In this section I try to find which of 9 films that contain sulfur has an ionisation energy of 4.8 eV to within 0.1 eV, calculating the ionisation energy of one candidate after another with HSE06@PBE in GPAW 26.7.0. All calculations were done on structures that had previously been relaxed with LDA.

The band gap of each candidate is already known from earlier calculations and is listed in the table below.

| candidate | crystal structure | film | band gap (eV) |
|---|---|---|---|
| MgCdS2(11-20) | P3m1 | 8.1 Å | 3.599 |
| Na2SO4(010) | Fddd | 11.9 Å | 6.365 |
| La2S3(010) | Pnma | 6.1 Å | 2.987 |
| ZnHg2Te2S(010) | – | 13 Å, S at the surface | 0.918 |
| ZrSnS4(110) | Imma | 5.1 Å | 1.913 |
| In2S3(0001) | R-3c | 8.7 Å | 2.709 |
| MgZn2S3(010) | Cm | 11.5 Å | 3.901 |
| ZnS(10-10) | P6_3mc | 10.8 Å | 2.239 |
| MgSnTeS(11-20) | R3m | 18.3 Å | 0.809 |

Among films that contain sulfur, previous results suggest that when the band gap is larger, the ionisation energy is mostly higher too, so this relation was used to select candidates.

The first candidate is Na2SO4(010), whose ionisation energy comes out as 7.9 eV. Since the result is too high, I chose a crystal with a smaller band gap next, namely ZrSnS4(110) (1.913 eV), and it gives 6.6 eV. The value is above the target, so the search moves to a candidate with a smaller band gap. This is MgSnTeS(11-20), whose band gap is 0.809 eV, and it gives 4.3 eV. According to a straight line through the last two results, a band gap of about 1.049 eV should meet the target. The closest of the remaining crystals is ZnHg2Te2S(010), with 0.918 eV, which gives 5.4 eV. Over four runs, no crystal with the desired properties turned up. According to the guiding rule and the values computed along the way, the band gap of the wanted crystal ought to lie between 0.809 eV and 0.918 eV, but none of the remaining candidates does. The nearest value we reached was MgSnTeS(11-20)'s, at 4.3 eV.